At what pressure does the band gap of GaSe (R3m) reach 0.53 eV, within 0.01 eV? Calculations with vdW-DF3-opt1 in Quantum ESPRESSO 7.5 answer this. The settings that can be computed are 0, 1.5, 3 and 4.5 GPa.

First run: 0.66 eV at 0 GPa. The first run sat at the edge of the available settings. It came out too high. Settings on only one side are left to try. The run with 3 GPa gives 0.61 eV. The last step went the right way but not far enough. The next run is at 4.5 GPa, further on. It gives 0.54 eV. The result meets the target within the tolerance. No further runs are needed.